Among 14 crystals that contain yttrium, we search for one with a band gap of 2.312 eV within 0.200 eV, calculating each candidate separately with PBE in GPAW 26.7.0. The candidates and their known mean atomic masses are listed in the table.

| candidate | structure | mean atomic mass (u) |
|---|---|---|
| LuY2B6 | R-3m | 46.4 |
| YAl3N4 | Pm | 28.2 |
| YScInN3 | Imm2 | 48.5 |
| LuYIr6B3C | P-6m2 | 121.8 |
| LuY3O6 | R3 | 53.8 |
| BaYSiH | P-6m2 | 63.8 |
| YCo2 | cubic Laves | 68.9 |
| Y2Ni3PCl | R3m | 60.0 |
| Y6AlGaN8 | C2/m | 46.4 |
| Y2TaNbO8 | C2 | 48.3 |
| Y2GeO5 | C2/c | 41.3 |
| YAl2InO6 | R32 | 35.4 |
| YSc2InN4 | I-4m2 | 43.7 |
| Y2PTe2Se | P-3m1 | 90.5 |

The next candidate was chosen using a trend from earlier results for crystals that contain yttrium: a higher mean atomic mass mostly goes with a smaller band gap.

The first candidate is LuYIr6B3C, and its band gap comes out as 0.000 eV. Because this is too low, we move to a lower mean atomic mass and calculate YCo2, whose mean atomic mass is 68.9 u. This gives 0.000 eV. This is too low, so a crystal with a lower mean atomic mass is next: YAl2InO6, whose mean atomic mass is 35.4 u. It gives 2.274 eV. This is within the tolerance, and the search ended after three runs with this crystal.